We looked for a crystal with a density of states near the Fermi level of 0.84 states/eV per atom, give or take 0.03 states/eV per atom, among 17 crystals of three elements. Candidates were calculated one by one with rSCAN in Quantum ESPRESSO. These calculations start from structures that were relaxed with PBEsol beforehand. The mean atomic mass is already known for every candidate and is listed below.

| candidate | structure | mean atomic mass (u) |
|---|---|---|
| TiWB3 | Cmcm | 52.83 |
| HfCrMo2 | P2/m | 105.60 |
| TaNbMo2 | P2/m | 116.44 |
| NbVC2 | P-6m2 | 41.97 |
| CoPd2Si6 | P-3m1 | 48.92 |
| Mn3Ni2Pt3 | P4mm | 108.43 |
| Ca2CuO3 | Immm | 31.95 |
| CoNi2Si6 | P-3m1 | 38.31 |
| Cu2AgAu | Pmm2 | 107.98 |
| WMoN2 | P-3m1 | 76.95 |
| Ti2AuPd | Pmm2 | 99.78 |
| NiPtMo6 | P4/mmm | 103.68 |
| Al2NiPt | Pmn2_1 | 76.93 |
| ZrHfN2 | P-6m2 | 74.43 |
| ScCrMo2 | P2/m | 72.21 |
| TaNbCo6 | P4/mmm | 78.43 |
| Mg2CuO3 | Immm | 26.69 |

The choice is guided by earlier results for crystals of three elements, where the density of states near the Fermi level is mostly higher when the mean atomic mass is higher. The first candidate is Mg2CuO3, with a density of states near the Fermi level of 0.11 states/eV per atom. Since that is too low, we pick Ti2AuPd, whose mean atomic mass is higher at 99.78 u. Its result is 0.94 states/eV per atom. The result is above the target, so the next candidate should have a lower mean atomic mass. WMoN2, with 76.95 u, comes out at 0.42 states/eV per atom. The result is below the target, so the next candidate should have a higher mean atomic mass. TaNbCo6, with 78.43 u, comes out at 0.83 states/eV per atom. This crystal is the one we were after, and the search ends.